This search looks for the strain along [010] under uniaxial stress that brings the density of Ta3AgW4 (Pm) to 16.943 g/cm³, within 0.004 g/cm³, using PBE in VASP. Possible settings: -0.5, 0, +0.5 and +1 % only.

At 0 % the result is 16.916 g/cm³. Stretching a crystal usually lowers its density. With the current value too low, that points to -0.5 %, which gives 16.943 g/cm³. This is within the tolerance, so the search ends.